# ZrHfTi2Si8 (Cm): reaching a target volume per atom by varying the pressure

We want to find the pressure at which the volume per atom of ZrHfTi2Si8 (Cm) reaches 15.03 Å³, within 0.04 Å³. To answer this, we run PET-MAD-S 1.6 calculations in UPET. Only the following settings can be computed: 0, 2, 4, 6 and 8 GPa.

A first run at 0 GPa gives a value of 15.27 Å³. We know that pressure lowers the volume per atom. With the current value too high, this points to 2 GPa as the next setting, and the run there gives 15.04 Å³. With this, the target of 15.03 Å³ is met within the tolerance, and we stop.